Which strain along [110] under uniaxial stress gives Sc3AlN4 (P4/mmm) the wanted transverse strain

The aim is to find the strain along [110] under uniaxial stress at which the transverse strain of Sc3AlN4 (P4/mmm) comes to -0.46 %, within 0.05 %, using PBEsol calculations in VASP. Calculations can be carried out only at the following settings: -2.4, -1.2, +1.2 and +2.4 %.

The first run, at -2.4 %, gives 0.54 %. Physically, a crystal that is stretched in one direction usually shrinks across it. The value so far being too high, the next run uses -1.2 % and produces 0.26 %. From a linear estimate through the last two runs, the target lies near +1.9 %. The run at +2.4 %, the closest available, gives -0.49 %. This is within the tolerance of the target, and the search ends.